The pressure at which the lattice parameter c of NiB (Cmcm) comes to 2.9502 Å, within 0.0020 Å, is sought. Calculations were performed with PBEsol in the unnamed plane-wave code. No settings other than 0, 3, 6, 9 and 12 GPa were considered in the calculations.

The value obtained in the first run, at 0 GPa, is 2.9685 Å. The next run used 3 GPa, which gave 2.9588 Å. This setting was chosen on the side indicated by physics, since pressure usually shortens the lattice parameters and the preceding value was too high.

By a linear estimate from the last two runs, the target lies at about 5.7 GPa. The run is made at the nearest available setting, 6 GPa, and gives 2.9495 Å. The deviation from the target is within the tolerance. The search was therefore closed.

All runs described above are listed in the table below, in the order in which they were carried out.

\begin{tabular}{lr}
\hline
pressure (GPa) & c (Å) \\
\hline
0 & 2.9685 \\
3 & 2.9588 \\
6 & 2.9495 \\
\hline
\end{tabular}